The biaxial strain in the (10-10) plane is sought at which the strain normal to the plane of Zr (hcp) comes to 3.47 %, within 0.30 %. The strain normal to the plane is calculated with PET-OMat-S in UPET 0.3.1. Given: calculations can be carried out at -3, -1.5, +1.5 and +3 % and at no intermediate or further setting.

First result, at −1.5 %, is 1.72 %.

It is known that a crystal that is stretched in a plane usually gets thinner across it. With the value too low, the search moves to −3 %, which gives 3.31 %.

The target is 3.47 %, and this result is within the tolerance. Total: two runs.